Selecting among crystals that contain aluminium by estimated Vickers hardness

Among 9 crystals that contain aluminium, one is to be found whose estimated Vickers hardness equals 6.7 GPa within a tolerance of 0.4 GPa. The candidates are calculated one after another, with PBE in CP2K.

The mean nearest-neighbour distance of each candidate is known from earlier calculations and is listed in the table below.

| candidate | mean nearest-neighbour distance (Å) |
|---|---|
| AlB2N3 (I-4m2) | 1.66 |
| AlGaSbAs (Pmm2) | 2.57 |
| AlB2As3 (I-4m2) | 2.19 |
| AlSb (zinc blende) | 2.70 |
| Al3AsP2 (I-4m2) | 2.41 |
| Al2AsP (P3m1) | 2.41 |
| Al6SbAs3P2 (P31m) | 2.45 |
| Al3Sb2As (Imm2) | 2.56 |
| AlB2P3 (I-4m2) | 2.07 |

Earlier results for crystals that contain aluminium show that those with a larger mean nearest-neighbour distance mostly have a lower estimated Vickers hardness. This is used to guide the choice of the next candidate. The first candidate is AlB2P3, and its estimated Vickers hardness is found to be 14.4 GPa. Since the result exceeds the target, the next candidate should have a larger mean nearest-neighbour distance. Al3AsP2 is chosen (2.41 Å), and 6.9 GPa is obtained. This crystal is therefore the one sought, and the search is ended.